Task: find the strain along [010] under uniaxial stress at which Ga4SbAs2P (Amm2) has a transverse strain of -0.322 %, within 0.040 %. The runs use PBE in VASP 6.6.1. The choice of setting is limited to -2, -1, +1 and +2 %.

At -2 %, the first run gives 0.445 %. The current value is too high. Physics tells us that a crystal that is stretched in one direction usually shrinks across it. This points to -1 %, which gives 0.222 %. Draw a straight line through the last two results. It meets the target near +1.4 %. So the next run is at +1 %, which gives -0.223 %. This moved toward the target, but not far enough. The next run is at +2 %. It gives -0.446 %. Settings +1 % and +2 % are neighbours. The target -0.322 % lies between their results. Neither result is close enough. +1 % comes closest, with -0.223 %. On a straight line between the two, the target is reached at about +1.4 %.

All runs described above are listed here in order.

```json
[
  {"strain (%)": -2, "transverse strain (%)": 0.445},
  {"strain (%)": -1, "transverse strain (%)": 0.222},
  {"strain (%)": 1, "transverse strain (%)": -0.223},
  {"strain (%)": 2, "transverse strain (%)": -0.446}
]
```